The target was a mean nearest-neighbour distance of 2.470 Å for ZnCd2Se2S (Cm), within 0.002 Å, reached by varying the biaxial strain in the (100) plane. The calculations used Stillinger-Weber in LAMMPS 22 Jul 2025. Runs were possible only at -2, -1, 0, +1 and +2 %.

A first calculation at 0 % returned 2.488 Å. The value so far was too high. Since stretching a crystal usually moves its atoms apart, the next run used −1 %, which gave 2.480 Å.

From a straight line through the last two points, the target lay at about −2.2 %. A run at the nearest available setting, −2 %, returned 2.471 Å. As this lay within the tolerance, the search stopped here, having used three runs.